The Young's modulus across crystals of space group P6/mmm and the search for a chosen value

The aim is to identify, among 13 crystals of space group P6/mmm, one with a Young's modulus of 193.9 GPa within 5.0 GPa, and to this end the candidates are calculated one at a time with MACE-MPA-0 in MACE 0.3.16. The table below gives the mean nearest-neighbour distance of the candidates, taken from earlier calculations.

\begin{tabular}{lr}
\hline
candidate & mean nearest-neighbour distance (Å) \\
\hline
CaMg9Fe2 & 2.8292 \\
NbRh6Ge6 & 2.5296 \\
YMn6Si4Ge2 & 2.4856 \\
LaYRu6B4 & 2.3440 \\
MgGa6Ir6 & 2.5825 \\
SrGa2 & 2.8342 \\
MnCoSn2 & 2.6374 \\
YAg3Si2 & 2.7666 \\
CoRuSn2 & 2.6529 \\
NbCo6Ge6 & 2.4382 \\
NbIr6Ge6 & 2.5583 \\
Al2Mo & 2.5902 \\
WO3 & 1.9327 \\
\hline
\end{tabular}

For crystals of space group P6/mmm, earlier results indicate that a larger mean nearest-neighbour distance mostly comes with a lower Young's modulus. This relation is used to direct the search.

For the first candidate, YAg3Si2, the result is 89.3 GPa.

Since this is too low, a crystal with a smaller mean nearest-neighbour distance is taken next: LaYRu6B4, with a mean nearest-neighbour distance of 2.3440 Å, which gives 179.5 GPa.

The result lies below the target, so the next candidate should have a smaller mean nearest-neighbour distance. This is WO3, whose mean nearest-neighbour distance is 1.9327 Å, and it yields 244.2 GPa.

After three runs, the search ends without a match. Taken together with the rule that guided the selection, the results so far place the wanted crystal at a mean nearest-neighbour distance between 1.9327 Å and 2.3440 Å, yet none of the candidates still untried falls within that interval. The closest result obtained was that of LaYRu6B4, at 179.5 GPa.